The question is which strain along [11-20] under uniaxial stress brings the uniaxial stress of SnC (P6_3mc) to 1.56 GPa, within 0.40 GPa. Calculations with PBEsol in GPAW 26.7.0 answer it. The set of possible settings is limited to -1.6, -0.8, +0.8 and +1.6 %.

First setting: +1.6 %. Result: 3.61 GPa. So far the result is too high. Since more stretching needs more tensile stress, the next setting is -0.8 %. It gave -1.91 GPa.

A straight line through the last two runs reaches the target near +0.71 %. The nearest available setting is +0.8 %. It gives 1.84 GPa. This is within the tolerance. The search ends.

The runs are collected below. They are listed in the order they were carried out.

```
strain (%),uniaxial stress (GPa)
1.6,3.61
-0.8,-1.91
0.8,1.84
```